Tuning the Grüneisen parameter of Pt (fcc) by share of Pt replaced by Au

Runs with PBEsol in VASP search for the share of Pt replaced by Au that brings the Grüneisen parameter of Pt (fcc) to 2.58, within 0.03. The available settings are 0, 25, 50, 75 and 100 %, and nothing in between can be run.

A first calculation at 75 % returns 2.91. That is too high. One run cannot show which way to go, so a second one follows at 50 %. It gives 2.78.

By a linear estimate, the target lies near 12 %. The next run uses the nearest setting, 0 %, and returns 2.57. That is within the tolerance of the target, so the search ends.